Crystals of four elements: finding a crystal by its minimum direct gap

We have 11 crystals of four elements. We want one whose minimum direct gap is 3.617 eV, give or take 0.090 eV. Candidates are calculated one by one with RS-DDH in VASP. Structural relaxation was done first, with PBEsol, not with the method used for the values here. For each candidate we already have the mean atomic mass:

\begin{tabular}{lrr}
\hline
candidate & structure & mean atomic mass (u) \\
\hline
GaCd2AgTe4 & I-42m & 114.10 \\
Mg4CdSe3S2 & I-4m2 & 51.07 \\
ScZn2PN4 & I-4 & 32.84 \\
Zn2GaPN4 & I-4 & 35.94 \\
Li2Ga2TeSe3 & C2 & 64.73 \\
Zn2AlPN4 & I-4 & 30.59 \\
Li2Ga2TeO3 & C2 & 41.12 \\
Be4CdSe3S2 & I-4m2 & 44.95 \\
Li2Ga2TeS3 & C2 & 47.14 \\
Zn2InPN4 & I-4 & 41.57 \\
Ca2GaAgTe4 & I-42m & 96.02 \\
\hline
\end{tabular}

Earlier work on crystals of four elements helps here. In those crystals, the minimum direct gap mostly falls as the mean atomic mass rises. So we pick candidates accordingly.

Start with ScZn2PN4. The calculated minimum direct gap is 4.552 eV. Too high. The next candidate should have a higher mean atomic mass. We take Mg4CdSe3S2 (51.07 u), which gives 3.607 eV. The search ends here. This crystal is the one.